This section searches 11 crystals that contain selenium for a crystal with a maximum atomic spin moment of 1.20 μB, allowing a deviation of 0.05 μB. Calculations with LDA in Quantum ESPRESSO are carried out for one candidate after another. The atomic positions and cell shapes were optimized in advance with another method, PBE+D3(BJ).

For each candidate, the density of states near the Fermi level has already been calculated. These values are given in the table that follows.

| candidate | DOS within 0.2 eV of the Fermi level (states/eV per atom) |
|---|---|
| VTeSe (P3m1) | 0.932 |
| VWSeS3 (P3m1) | 0.535 |
| PtReSeS3 (P3m1) | 0.883 |
| HfVSe3S (Pm) | 0.523 |
| TiReSe4 (P-6m2) | 0.751 |
| VMoSe2S2 (P3m1) | 0.546 |
| VPtSe4 (P-3m1) | 0.449 |
| VSnSe4 (P-3m1) | 0.454 |
| VSn2Se3S3 (P3m1) | 0.271 |
| VWSe2S2 (P-6m2) | 0.505 |
| VMoSe3S (P3m1) | 0.478 |

Earlier results for crystals that contain selenium indicate that the density of states near the Fermi level and the maximum atomic spin moment mostly move in opposite directions. Candidates with a higher density of states near the Fermi level are therefore expected to have a smaller maximum atomic spin moment. For the first candidate, HfVSe3S, the calculated maximum atomic spin moment is 0.97 μB. The result lies below the target, so the search turns to VPtSe4, whose density of states near the Fermi level of 0.449 states/eV per atom is lower. Its calculated value is 1.21 μB. That result is within the tolerance, so this is the crystal that was sought.